# Setting the transverse strain of RbNbO3 (Amm2) by varying the strain along [001] under uniaxial stress

The aim is the strain along [001] under uniaxial stress at which RbNbO3 (Amm2) has a transverse strain of -0.160 %, to within 0.020 %. Calculations use PBEsol in VASP. Runs are restricted to -2.4, -1.2, +1.2 and +2.4 %, and the search is confined to these settings.

The search begins at +1.2 %, with a result of -0.105 %.

It is known that a crystal that is stretched in one direction usually shrinks across it. Because the current value is too high, the next run used +2.4 % and obtained -0.196 %.

Between the adjacent settings +1.2 % and +2.4 % the result crosses -0.160 %, but neither lands within the tolerance, so no available setting fits. The nearest result is -0.196 %, from +2.4 %. A straight line through both results meets the target at roughly +1.9 %.